Using PBE in VASP 6.6.1, we calculate the formation energy of 13 crystals that contain lanthanum one by one until we find a value within 0.1000 eV/atom of -0.6278 eV/atom. The candidates and their known mean atomic mass are listed below.

| candidate | structure | mean atomic mass (u) |
|---|---|---|
| La3YN4 | Pm-3m | 70.21 |
| LaZn2SnAs | P4/nmm | 92.66 |
| KLaHf2O6 | Pmm2 | 63.10 |
| La2SiGeO7 | Cm | 44.59 |
| La4NiPdO8 | C2/m | 60.62 |
| LaF3 | Pnma | 48.98 |
| LaScO3 | R3c | 46.37 |
| LaAg | CsCl type | 123.39 |
| KLaRu2Se6 | P4/mmm | 85.40 |
| La2InNi2 | Pbam | 102.01 |
| NaLaVO4 | I4mm | 39.55 |
| RbLaSn2O6 | P4/mmm | 55.78 |
| LaZn4Cr | P-62m | 75.40 |

We rely on a trend seen earlier for crystals that contain lanthanum: where the mean atomic mass is higher, the formation energy is mostly higher as well. This helps decide which candidate comes next.

The first candidate is La4NiPdO8, and its formation energy comes out at -2.5169 eV/atom. To bring the value up toward the target, we try a higher mean atomic mass. LaZn2SnAs, at 92.66 u, gives -0.4775 eV/atom. A straight line through the last two results suggests a mean atomic mass near 90.30 u. KLaRu2Se6, at 85.40 u, is the nearest remaining candidate and yields -0.5880 eV/atom. That meets the requirement, and this crystal is the one the search was after. The search took three runs.